**Finding the strain along [0001] under uniaxial stress at which In2CO (R-3m) reaches a target Fermi velocity**

We look for the strain along [0001] under uniaxial stress at which In2CO (R-3m) has a Fermi velocity of 4.794 ×10⁵ m/s. A difference of 0.007 ×10⁵ m/s is allowed. The runs use PBE in VASP. The choice is limited to -2.4, -1.6, -0.8 and 0 %. A run at a setting in between is not possible.

We begin with 0 % and obtain 4.829 ×10⁵ m/s. We started at an extreme setting. The value there is too high. This leaves settings on one side only. Next comes −0.8 %, with a result of 4.815 ×10⁵ m/s. Still not there. We continue in the same direction to −2.4 %, which gives 4.732 ×10⁵ m/s. The runs at −2.4 % and −0.8 % bracket the target. The next run is at −1.6 %, in between. The result is 4.782 ×10⁵ m/s. So none of the available settings works. The results for the neighbours −1.6 % and −0.8 % enclose 4.794 ×10⁵ m/s, yet both lie outside the tolerance. The nearer one is −1.6 %, with 4.782 ×10⁵ m/s. A straight line through both results reaches 4.794 ×10⁵ m/s near −1.31 %.